Searching films that contain copper for a given surface energy

Which of 12 films that contain copper has a surface energy of 1.89 J/m², within 0.03 J/m²? I calculate the surface energy with EAM in LAMMPS 22 Jul 2025, one candidate at a time.

For each candidate, the mean nearest-neighbour distance is known from earlier work, and I collect the values in the following table.

```
candidate       crystal structure    film  mean nearest-neighbour distance (Å)
CuAu(110)                  P4/mmm   6.2 Å                               2.6262
Cu3Au2(001)                  C2/m   5.6 Å                               2.5299
Ti2AlCu(001)               P2_1/m  22.5 Å                               2.6619
CoCuAg2(010)                 C2/m   6.7 Å                               2.5860
CoNi2Cu2(110)              I4/mmm   5.2 Å                               2.4851
Co2NiCu(100)               I4/mmm   5.1 Å                               2.4880
Cu3Au(111)             Cu3Au type   8.8 Å                               2.5697
Al2CuAg2(001)                Immm  13.6 Å                               2.7196
Al4Cu(010)                   Immm   7.7 Å                               2.6048
NiCu4(10-11)                 R-3m   4.3 Å                               2.4475
Al3CuPt(11-20)               P3m1   4.2 Å                               2.5932
CuAg(11-20)                  P3m1   6.9 Å                               2.5621
```

For films that contain copper, a larger mean nearest-neighbour distance has mostly gone with a lower surface energy in earlier results, and this guides my choice.

For CuAu(110), the first candidate, I get a surface energy of 1.41 J/m².

This is too low, so I take a crystal with a smaller mean nearest-neighbour distance next: Cu3Au2(001), whose mean nearest-neighbour distance is 2.5299 Å. It gives 1.49 J/m².

I need a higher value, so I go to a crystal with a smaller mean nearest-neighbour distance. For NiCu4(10-11), with 2.4475 Å, I get 2.40 J/m².

The last two results, joined by a straight line, point to a mean nearest-neighbour distance of about 2.4937 Å. I pick Co2NiCu(100), the nearest remaining candidate with 2.4880 Å, which gives 1.89 J/m².

So this crystal is the one I wanted, and I stop here.